At which pressure does the change in volume per atom of TiWSeS3 (P3m1) come to −8.921 %, within 0.300 %? This is answered with calculations using rev-vdW-DF2 in VASP 6.6.1. The choice is limited to 1.5, 3, 4.5 and 6 GPa, because runs were possible only at these settings.

The first run, at 3 GPa, gives −5.463 %. Because the value is too high and one run gives no direction, a second calculation is done at 6 GPa. The result is −9.120 %. This is within the tolerance, so the search ended after two runs.